The minimum direct gap of crystals that contain gallium: locating a chosen value

Which of 10 crystals that contain gallium has a minimum direct gap of 7.554 eV, within 0.200 eV? The minimum direct gap is calculated with HSE06@PBE in GPAW for one candidate at a time. Prior to the calculations, r2SCAN was used to relax the crystal structures. Listed below is the mean atomic mass of every candidate, which is known in advance.

| candidate | structure | mean atomic mass (u) |
|---|---|---|
| GaH3NF3 | Aem2 | 18 |
| Al2GaAs3 | Imm2 | 58 |
| Ga3AlAs4 | P3m1 | 67 |
| Ga2InP3 | P3m1 | 58 |
| Mg2GaAgS4 | Pmn2_1 | 44 |
| GaAs | R-3m | 72 |
| GaIn3Cd2O8 | R-3m | 55 |
| GaF3 | R-3c | 32 |
| AlGa2N3 | Imm2 | 35 |
| AlGaIn4N6 | Cm | 53 |

Since earlier results for crystals that contain gallium show a higher mean atomic mass mostly going with a smaller minimum direct gap, the candidates are chosen accordingly. For GaIn3Cd2O8, the first candidate, the result is 2.488 eV. The value falls short, so the choice falls on a lower mean atomic mass: GaF3 (32 u) yields 7.452 eV. Since this is within the tolerance of the target value, this crystal is the one that was looked for, found after two runs.